The target was a band gap of 0.63 eV, within 0.09 eV, among 9 crystals of 5 elements. Calculations used PBE in VASP, one candidate at a time.

Values of mean nearest-neighbour distance for all candidates were available from earlier calculations and are tabulated below.

```
candidate             mean nearest-neighbour distance (Å)
Cd3Pb3Te3SeS2 (Cm)                                 2.9267
BaCaYNbO6 (F-43m)                                  2.2141
Zr4HfTi2NbSi8 (Pm)                                 2.5612
Al4Co2NiCuRu4 (C2/m)                               2.5125
GeSnBiSb3Te8 (Pm)                                  2.9978
Al2Ga3Sb2As2P (Cm)                                 2.4939
Al4GaIn3As2P6 (Cm)                                 2.4362
BaSrCuTeO2 (P4mm)                                  2.5027
Zr2Zn4SiGeN8 (P1)                                  1.9098
```

The search drew on earlier results for crystals of 5 elements, in which a larger mean nearest-neighbour distance mostly coincided with a smaller band gap. The first candidate was BaSrCuTeO2, with a calculated band gap of 0.00 eV. The result lay below the target. The next candidate, BaCaYNbO6, had a smaller mean nearest-neighbour distance (2.2141 Å) and gave 2.97 eV. A linear estimate from the last two results placed the target near a mean nearest-neighbour distance of 2.4415 Å. The closest candidate left was Al4GaIn3As2P6, at 2.4362 Å, which gave 1.04 eV. A straight line through the last two results put the target at a mean nearest-neighbour distance of about 2.4834 Å. Of the remaining candidates, Al2Ga3Sb2As2P came nearest (2.4939 Å) and gave 0.33 eV. Search outcome: no match after four runs. Expected mean nearest-neighbour distance of the wanted crystal, from the data and the search rule: 2.4362 Å to 2.4939 Å. Untried candidates in that range: none. Closest result: Al2Ga3Sb2As2P, 0.33 eV.